This report tracks a search: we vary the strain along [001] under uniaxial stress for BaS (rock salt) until its band gap reaches 3.109 eV within 0.005 eV, calculating with HSE06 in PySCF. The crystal structures come from an earlier relaxation with PBEsol. We restrict the search to -2, -1, 0, +1 and +2 %, since the setup allows runs at these settings only.

At +1 %, the first calculation yields 3.154 eV. Since the value is too high and one point gives no direction, we make a second run at 0 %. It yields 3.152 eV. The last step goes the right way but not far enough, so we continue to -1 %. It gives 3.106 eV. The result matches 3.109 eV within the tolerance, and the search stops after three runs. By interpolation, the setting for exactly 3.109 eV is about -0.93 %.